The question here is at which biaxial strain in the (100) plane the band gap of CsPbIBr2 (P4/mmm) reaches 1.25 eV, within 0.01 eV. I answered it with LDA calculations in Quantum ESPRESSO. The structures used here come from an earlier relaxation with PBEsol. The set of possible settings is -0.8, 0, +0.8 and +1.6 %, and no others can be run.

I started at 0 %. This gives 1.22 eV. The result is below the target. With only one run, the direction is not yet known. A second run at +0.8 % gives 1.25 eV. This meets the target of 1.25 eV. The answer is +0.8 %, with 1.25 eV. It took two runs in total.